## Dependence of the in-plane stress of SiC (R3m) on the biaxial strain in the (0001) plane and choice of a working point

At which biaxial strain in the (0001) plane does the in-plane stress of SiC (R3m) reach 6.938 GPa, within 0.900 GPa? This is answered by calculations with MACE-MPA-0+D3(BJ) in MACE. We can perform runs at -1.6, -0.8, +0.8 and +1.6 %, but at no other settings.

At −1.6 %, the starting point, the calculation gives −9.789 GPa. The value so far is too low. Since more stretching needs more tensile stress, the next run moves to +0.8 %, which gives 4.549 GPa.

Since the last step fell short, the search continues in the same direction to +1.6 %, which gives 8.930 GPa. The target of 6.938 GPa is bracketed by the neighbouring settings +0.8 % and +1.6 %, but it is reached by neither of them within the tolerance. The smaller deviation belongs to +1.6 %, with 8.930 GPa. Drawing a straight line between the two results, the target would lie at about +1.24 %.